The density of RhRu3W2Mo2 (Pm) as a function of the strain along [100] under uniaxial stress

A search was made for the strain along [100] under uniaxial stress at which the density of RhRu3W2Mo2 (Pm) equals 13.78 g/cm³ to within 0.01 g/cm³, using r2SCAN as implemented in VASP. Only the settings -3.6, -2.4, -1.2 and 0 % can be examined, as the runs are restricted to these values.

The search begins at 0 %, where the value is 13.65 g/cm³. It is known that stretching a crystal usually lowers its density. As the result so far was too low, the search continued with -2.4 %, yielding 13.75 g/cm³. According to a linear estimate from the last two runs, the target lies near -3.1 %. At -3.6 %, the nearest setting available, the calculation yields 13.79 g/cm³. After three runs, the setting -3.6 % gives 13.79 g/cm³, which satisfies the target.

The complete series of runs, in the order in which it was carried out, is given in the following table.

```
strain (%)  density (g/cm³)
0                     13.65
-2.4                  13.75
-3.6                  13.79
```